Searching crystals of three elements for a chosen minimum optical phonon frequency

Question: which of 10 crystals of three elements has a minimum optical phonon frequency of 59.6 cm⁻¹, within 4.0 cm⁻¹? We calculate the minimum optical phonon frequency one candidate at a time, using PET-OMAD-S in UPET. The bulk modulus of every candidate is already known from earlier calculations. Here they are.

| candidate | structure | bulk modulus (GPa) |
|---|---|---|
| Mg6HgTe7 | R3m | 40.1 |
| MgZn2O3 | P3m1 | 133.7 |
| Li2ScAg2 | C2/m | 53.8 |
| Pt6Si2Ge | Fmmm | 208.2 |
| CuBS2 | I-42d | 121.8 |
| SrIn2H2 | P-3m1 | 38.8 |
| TiNb2N3 | P-6m2 | 282.4 |
| Na3LiBr4 | P-43m | 14.8 |
| GePb2C | R3m | 50.8 |
| InNi3N | Pm-3m | 194.0 |

For crystals of three elements, earlier results link bulk modulus and minimum optical phonon frequency. A higher bulk modulus usually means a higher minimum optical phonon frequency. The choice follows that link.

For TiNb2N3, the first candidate, we get 155.3 cm⁻¹. Since the value is too high, we look for a lower bulk modulus. CuBS2 has 121.8 GPa. It gives 102.3 cm⁻¹. The result is above the target. The next candidate should have a lower bulk modulus. We take SrIn2H2, whose bulk modulus is 38.8 GPa, and get 75.0 cm⁻¹. Above target. The next choice is Na3LiBr4, with a lower bulk modulus of 14.8 GPa. Its result is 31.0 cm⁻¹. The search has stopped without a match. Going by the results so far and the search rule, the wanted crystal should have a bulk modulus between 14.8 GPa and 38.8 GPa. None of the untried candidates falls in that range. The closest result was SrIn2H2's, at 75.0 cm⁻¹.